## Finding the biaxial strain in the (001) plane at which InPt3 (Cu3Au type) attains a chosen density

The aim here is to find at which biaxial strain in the (001) plane the density of InPt3 (Cu3Au type) comes to 18.11 g/cm³, within 0.01 g/cm³. I answer this with r2SCAN calculations in the unnamed plane-wave code. Calculations can be carried out only at the following settings: -1.5, -1, -0.5 and 0 %.

The initial calculation at 0 % resulted in 17.98 g/cm³. It is known that stretching a crystal usually lowers its density. As my value so far was too low, I moved to −1 %, where the calculation gave 18.12 g/cm³. This lies within the tolerance around the target of 18.11 g/cm³, so I ended the search after two runs.